This brief seeks the share of Ga replaced by Cd that brings the maximum gap near the Fermi level of Ga2SeS (R3m) to 0.30 eV within 0.04 eV, using PBE+D3(BJ) in Quantum ESPRESSO 7.5. No settings other than 0, 7.14, 12.5 and 25 % are available for calculation.

Starting at 7.14 % gives 0.87 eV. The value is too high. With only one run the direction is unknown, so a second run follows at 25 %, giving 0.30 eV. This is within the tolerance, so the search ends.